## HfO2 (P4_2/nmc): adjusting the share of Hf replaced by W to reach a set lattice parameter c

For HfO2 (P4_2/nmc), we look for the share of Hf replaced by W at which the lattice parameter c comes to 5.20 Å, allowing a deviation of 0.01 Å. Each run uses r2SCAN in the unnamed code. Calculations are available only at the following settings: 0, 6.25, 12.5 and 25 %.

A first calculation at 12.5 % returns 5.14 Å. So far the value is below the target. A second point at 25 % gives 5.13 Å.

That step went the wrong way, so the next run is at 6.25 %, on the other side. It gives 5.18 Å. Still short of the target, so we continue to 0 %, which gives 5.20 Å. Since this result is within the tolerance of the target, no further run is needed.